The aim is to determine the biaxial strain in the (001) plane at which the density of TaCo3Ru3W (P4mm) reaches 13.91 g/cm³ to within 0.02 g/cm³. The question is addressed through calculations with revTPSS in VASP 6.6.1. Runs were possible at -1.5, -0.75, 0, +0.75 and +1.5 % only, and the discussion below is confined to these settings.

As a starting point, the calculation at 0 % gives 13.70 g/cm³. At −0.75 %, the calculation gives 13.80 g/cm³. This setting was selected because the preceding value was too low and because stretching a crystal usually lowers its density.

From the last two runs, a linear estimate gives about −1.57 %. Of the available settings, −1.5 % lies closest, and it yields 13.90 g/cm³. The result at −1.5 %, 13.90 g/cm³, lies within the tolerance of the target, so that three runs suffice.